We seek the biaxial strain in the (0001) plane that brings the minimum direct gap of YAlO3 (R32) to 4.1 eV. The tolerance is 0.1 eV. Calculations use PBE+D2 in Quantum ESPRESSO. We used structures relaxed with r2SCAN. Calculations are available only at -2, -1, 0, +1 and +2 %.

Run one uses +2 % and gives 3.8 eV.

The search began at an end of the available settings. That result falls short of the target. The next candidate is 0 %, on the only side left. It yields 4.3 eV.

The last two runs suggest, by a straight line, about +0.8 %. The closest setting we can use is +1 %. It yields 4.1 eV.

The tolerance is met, and the search ends here.